## Finding the strain along [100] under uniaxial stress at which TiSi2 (Fddd) reaches a target volume per atom

The task is to tune the strain along [100] under uniaxial stress for TiSi2 (Fddd) until its volume per atom is 13.650 Å³, give or take 0.030 Å³. Each run is a PET-OMAD-S calculation in UPET. The setting is limited to a fixed set. It can take -2.4, -1.2, 0, +1.2 and +2.4 %, and nothing in between.

The first run is at 0 %. It gives 13.787 Å³. The current result is too high. We know that stretching a crystal usually gives it more volume. So we move to -2.4 %. The result there is 13.539 Å³. From the last two runs, a linear estimate gives about -1.3 %. The closest setting we can use is -1.2 %. This gives 13.662 Å³. This is within the tolerance. The search ends after three runs.